# A search over the pressure for a chosen minimum direct gap of SrTiO3 (cubic perovskite)

This search aims to find the pressure at which SrTiO3 (cubic perovskite) attains a minimum direct gap of 2.17 eV, to within 0.01 eV, using AM05 calculations in Elk 10.4.9. Before these calculations, the structures had been relaxed with PBE. Runs were possible at 0, 4, 8, 12 and 16 GPa and at no other settings, which limits the question to these points.

We begin at 12 GPa, which yields 2.21 eV. The value is too high. Because one run cannot indicate the direction, a second one at 8 GPa is needed, and it gives 2.19 eV. A straight line through the last two runs reaches the target at about 4.0 GPa. The nearest available setting is 4 GPa, which gives 2.17 eV. The result falls within the tolerance, which ends the search after three runs.